Selecting a crystal from crystals of space group P-6m2 that contain oxygen by its formation energy

The aim is to find, among 9 crystals of space group P-6m2 that contain oxygen, a crystal with a formation energy of -0.9142 eV/atom, accepted within 0.0400 eV/atom. Each candidate is calculated separately with PBE, using SIESTA 5.4.2. For each candidate, the volume per atom is already known from previous calculations and is listed below.

```
candidate,volume per atom (Å³)
ZnIn2SnO6,13.4
CaZnO2,14.3
ZnCdO2,14.1
Na2MnZnO4,12.9
Li2SeO,14.3
ZnSnO2,16.0
K2SeO,27.3
Na2SeO,19.8
AlGaIn2O6,11.8
```

Earlier results for crystals of space group P-6m2 that contain oxygen show that those with a larger volume per atom mostly have a higher formation energy. The next candidate is chosen with this in mind.

1. The search begins with AlGaIn2O6, which gives -1.9678 eV/atom.
2. To bring the value up, the next candidate should have a larger volume per atom. The choice is Na2SeO, at 19.8 Å³, which gives -0.8722 eV/atom.
3. The last result exceeds the target, so CaZnO2 is calculated next, with a smaller volume per atom of 14.3 Å³. It gives -2.1250 eV/atom.
4. Because the value is too low, the search turns to ZnSnO2, which has a larger volume per atom (16.0 Å³). The calculation gives -0.9357 eV/atom.

That meets the target of -0.9142 eV/atom within the tolerance, and the search stops after four runs.